For ZnSe (zinc blende), the share of Se replaced by S is sought at which the Debye temperature equals 275.5 K within a tolerance of 4.0 K. The Debye temperature is calculated with PBEsol using VASP 6.6.1. Calculations are available only at 0, 25, 50, 75 and 100 %.

A first calculation at 50 % yields 309.1 K.

This is above the target. As a single run does not show which direction to take, a second run is made at 25 %. It gives 288.1 K.

A linear estimate from the last two runs places the target at about 10 %. The run is made at 0 %, the nearest available setting, and gives 275.2 K.

This is within the tolerance of the target, and the search ends here.

The following table gives all runs in the order in which they were made.

```
share replaced (%)  elastic Debye temperature (K)
50                                          309.1
25                                          288.1
0                                           275.2
```